# Finding the biaxial strain in the (001) plane that gives Sc2TaNbO8 (Pnc2) a chosen minimum direct gap

The minimum direct gap of Sc2TaNbO8 (Pnc2) is to be brought to 3.14 eV, within 0.01 eV, by a suitable choice of biaxial strain in the (001) plane. The calculations use PBEsol in GPAW 26.7.0. Calculations can be run only at the settings -1.2, 0, +1.2 and +2.4 %, so the answer has to be taken from among these values.

The search starts at 0 %, with a result of 3.08 eV.
This lies below the target. To see which way the value moves, a second run is made at +1.2 %, which gives 3.00 eV.
A straight line through the last two runs reaches the target at about -0.9 %. The nearest available setting is -1.2 %, which gives 3.14 eV.
This is within the tolerance of the target, so the search ends after three runs.